### Finding the strain along [100] under uniaxial stress at which HfNiSi2 (Pmn2_1) has a desired mean nearest-neighbour distance

Using VASP with PBE, we searched for the strain along [100] under uniaxial stress that brought the mean nearest-neighbour distance of HfNiSi2 (Pmn2_1) to 2.4560 Å, within a tolerance of 0.0007 Å. Only the settings -1.5, -0.75, 0, +0.75 and +1.5 % were available for the calculations.

The first run, at 0 %, gave 2.4617 Å.

The value obtained so far was too high. Since stretching a crystal usually moves its atoms apart, the search moved to −0.75 %, which gave 2.4574 Å.

Since the last change was in the correct direction but too small, we continued to −1.5 % and obtained 2.4537 Å.

Although the target of 2.4560 Å lay between the results for the neighbouring settings −1.5 % and −0.75 %, neither was within the tolerance, and the search therefore found no suitable setting. The best result was 2.4574 Å, for −0.75 %. Interpolating linearly between the two gave an estimate of about −1.03 %.